# SrSnO3 (cubic perovskite): search over strain along [001] under uniaxial stress for a target electronic permittivity

The question was at which strain along [001] under uniaxial stress the electronic permittivity of SrSnO3 (cubic perovskite) came to 4.61, within 0.01. This was answered by PBE calculations in Quantum ESPRESSO. Only the settings -2, -1, 0, +1 and +2 % were available for runs.

A first calculation at 0 % gave 4.52.

Since the value was too low and one run gave no direction, the next run was placed at +1 %. Result: 4.57.

From a straight line through the last two points, the target lay at about +1.8 %. At +2 %, the nearest available setting, the result was 4.61.

This result was close enough to the target of 4.61, within the tolerance, and the search was finished.

All runs described above are listed below in the order they were made.

| strain (%) | electronic relative permittivity |
|---|---|
| 0 | 4.52 |
| 1 | 4.57 |
| 2 | 4.61 |